### Determination of the biaxial strain in its plane that yields a target ionisation energy in CdPSe3 (single layer)

Calculations with LDA in Quantum ESPRESSO 7.5 are used to find the biaxial strain in its plane at which the ionisation energy of CdPSe3 (single layer) is 5.889 eV, within 0.020 eV. Prior to these calculations, all structures were relaxed with PBEsol. Runs can be performed at 0, +1, +2 and +4 % and at no other settings.

Starting at 0 %, the calculation returns 5.781 eV.

The search began at an extreme of the available settings. The value obtained there was too low, which leaves only settings on one side. Of these, +2 % is taken next and gives 5.850 eV.

A linear estimate from the last two runs gives about +3.1 %. Since +4 % is the nearest available setting, it is used next, yielding 5.940 eV.

The target, 5.889 eV, lies between the results for +2 % and +4 %, which are neighbouring settings, but neither result is within the tolerance. The closest is +2 %, with 5.850 eV. A linear interpolation between the two results reaches the target at about +2.9 %.